The share of O replaced by N required for a given gap between filled and empty levels of LuYSi2O7 (C2)

The question considered here is at which share of O replaced by N the gap between filled and empty levels of LuYSi2O7 (C2) reaches 5.08 eV, to within 0.20 eV. It is answered by calculations with revPBE in SIESTA. All structures used here were first relaxed with PBE. Calculations can be performed only at the following settings: 0, 4.76, 7.14 and 14.29 %.

The initial run is made at 14.29 %. It gives 0.67 eV. The first run used a setting at one end of the available range, and its result was too low. Only settings on one side therefore remain, and the next run uses 4.76 %, which gives 0.85 eV. Since the last result approached the target without reaching it, the setting is moved further on, to 0 %, yielding 5.04 eV. The deviation from the target is within the tolerance, and the search ends here.